## On finding a specified change in volume per atom among arsenic-doped crystals

Among 13 arsenic-doped crystals, we seek a crystal whose change in volume per atom equals 3.435 % to within 0.100 %. Candidates are calculated one after the other with PBEsol, using the unnamed plane-wave code.

The distance to the site's neighbours of each candidate is known from earlier calculations and is listed in the following table.

| candidate | crystal structure | defect | mean distance to neighbours (Å) |
|---|---|---|---|
| Cu2PS4 | I-42m | As-doped, cell of 56 atoms | 2.211 |
| PtSe | P4_2/mmc | As-doped, cell of 32 atoms | 2.402 |
| SiSn | zinc blende | As-doped, cell of 32 atoms | 2.486 |
| MgCN2 | R-3m | As-doped, cell of 64 atoms | 1.716 |
| BaAl2Se2S2 | Cccm | As-doped, cell of 28 atoms | 2.449 |
| MgCdSeS | Pmm2 | As-doped, cell of 32 atoms | 2.604 |
| CdCu2GeS4 | Pmn2_1 | As-doped, cell of 32 atoms | 2.396 |
| AlGaCu2S4 | I-42m | As-doped, cell of 32 atoms | 2.358 |
| MnHg2S3 | I-4m2 | As-doped, cell of 24 atoms | 2.477 |
| ScPd6Sb | P4/mmm | As-doped, cell of 32 atoms | 2.782 |
| CdSe | rock salt | As-doped, cell of 54 atoms | 2.784 |
| VW3Si6Ge2 | C2/m | As-doped, cell of 36 atoms | 2.653 |
| ZrSiC2 | P3m1 | As-doped, cell of 48 atoms | 2.289 |

Among arsenic-doped crystals, a larger distance to the site's neighbours has mostly gone with a smaller change in volume per atom in earlier results, and the choice is made accordingly.

Starting with As-doped MnHg2S3, one obtains -0.115 %. The result falls short of the target. The next candidate is therefore As-doped MgCN2, whose distance to the site's neighbours is smaller at 1.716 Å. Its result is 3.426 %. With this result the search among the crystals is complete, after two runs.